The task is to find which of 15 crystals that contain selenium has a band gap of 1.62 eV, within 0.06 eV. The band gap is calculated with SCAN in VASP, one candidate at a time. The structures used here are not relaxed with the present method but had been relaxed earlier with r2SCAN.

The table below gives the mean atomic mass of each candidate, which is known beforehand.

```
candidate            mean atomic mass (u)
ZrSeS (Imma)                           67
VSe (Cmcm)                             65
Tl2SeBr6 (Fm-3m)                      107
Hg3Te2Se (P3m1)                       156
Pd4Bi4TeSe3 (R3)                      136
LiGa3As2Se2 (P-4m2)                    65
Nb2Se5 (Pbam)                          83
HgPbTeSe (Pmm2)                       154
Sn4TeSe2S (Pmmm)                       99
ZnCdSeS (P3m1)                         72
ZnHgSeS (P3m1)                         94
Cd3Pb3Se4S2 (P4mm)                    112
K5NaSe3 (P-62m)                        51
GeSn5Se6 (C2/m)                        95
Cd2TeSe (R3m)                         108
```

Among crystals that contain selenium, a higher mean atomic mass has mostly gone together with a smaller band gap in earlier results, and the search makes use of this. First we calculate ZnHgSeS, which gives 0.50 eV. To bring the value up, we move to a lower mean atomic mass and take K5NaSe3, at 51 u. The calculation gives 1.58 eV. Its result lies within the tolerance of the target, so this is the crystal sought, found after two runs.